# Searching among crystals of space group Pm for a given formation energy

Our task is to find, among 10 crystals of space group Pm, a crystal whose formation energy equals -0.65 eV/atom within 0.02 eV/atom. Calculations with PBE in Quantum ESPRESSO are carried out for one candidate at a time. The table below lists the mean nearest-neighbour distance of the candidates, as obtained in earlier calculations.

| candidate | mean nearest-neighbour distance (Å) |
|---|---|
| ZnCd2CuO4 | 2.04 |
| CoPdPt2Si4 | 2.37 |
| Nb4CN3 | 2.06 |
| Ga4TeSeS2 | 2.41 |
| Hf3Si3N8 | 1.83 |
| Nb2AlCoS2 | 2.35 |
| Co2NiPtSi4 | 2.30 |
| NiPdRu6Si4 | 2.44 |
| Zr3VB4 | 2.13 |
| CoNi2PtSi4 | 2.31 |

Among crystals of space group Pm, a larger mean nearest-neighbour distance has mostly gone together with a higher formation energy in earlier results. We use this tendency to choose among the candidates. For Nb4CN3, the first candidate, the formation energy is found to be -0.77 eV/atom. As the result is too low, we proceed to Zr3VB4, whose mean nearest-neighbour distance of 2.13 Å is larger. The calculation gives -0.66 eV/atom. This crystal is therefore the one sought, and the search ends here.